There are 13 crystals of three elements to choose from. We want one with a maximum atomic spin moment of 6.6 μB, give or take 0.2 μB. We calculate one candidate at a time with LAK in VASP 6.6.1.

For each candidate, the mean nearest-neighbour distance is already known from earlier calculations. The table shows these values.

| candidate | structure | mean nearest-neighbour distance (Å) |
|---|---|---|
| TiInF4 | P-43m | 1.99 |
| CaIrO3 | Cmcm | 2.10 |
| MgCr2S4 | spinel | 2.44 |
| Fe3Co2Pt | P4/mmm | 2.53 |
| TiClF3 | cubic perovskite | 2.16 |
| HfCr2N3 | I4/mmm | 2.10 |
| TaVO4 | P2_1/c | 2.00 |
| NbCo2Pt | Heusler | 2.67 |
| EuAl2In2 | Imm2 | 2.88 |
| Fe3Ni2Pt | P4/mmm | 2.57 |
| GdScO3 | P3m1 | 2.19 |
| Mn2TeSe | P3m1 | 2.65 |
| Fe2PtSn | F-43m | 2.73 |

I used a trend from earlier results for crystals of three elements. In these, a larger mean nearest-neighbour distance mostly comes with a larger maximum atomic spin moment.

For Fe3Ni2Pt, the first candidate, we get 3.2 μB. Since the result is too low, we look for a larger mean nearest-neighbour distance. EuAl2In2 has 2.88 Å. Its result is 6.5 μB. This is within the tolerance. So this crystal is the one, found after two runs.